# Search over pressure for the target mean nearest-neighbour distance of LuAl2BiO6 (Fm-3m)

The goal is the pressure that brings the mean nearest-neighbour distance of LuAl2BiO6 (Fm-3m) to 1.9873 Å, with a tolerance of 0.0010 Å. The runs use r2SCAN in VASP. Only the settings 0, 3, 6 and 9 GPa are available for runs.

A first run at 0 GPa returns 2.0039 Å. The current result is too high, and pressure usually brings the atoms closer together. The next run therefore uses 3 GPa and yields 1.9951 Å.

A linear estimate from the last two runs puts the target near 5.7 GPa. We run at 6 GPa, the closest available setting, and obtain 1.9868 Å. That is within the tolerance, which ends the search after three runs.